For Zr2GaFe3 (P6_3/mmc), the biaxial strain in the (10-10) plane giving a density of 7.56 g/cm³, to within 0.01 g/cm³, was sought through a series of calculations with SevenNet-l3i5 in SevenNet. At no setting other than 0, +0.8, +1.6 and +2.4 % was a run possible.

Starting at 0 %, the calculation returned 7.75 g/cm³.
The value so far was too high. Since stretching a crystal usually lowers its density, the next run used +1.6 %, which gave 7.62 g/cm³.
A linear estimate from the last two runs gave about +2.34 %, and the calculation was therefore made at +2.4 %, the nearest setting, yielding 7.56 g/cm³.
This lay within the tolerance, and no further settings were tried.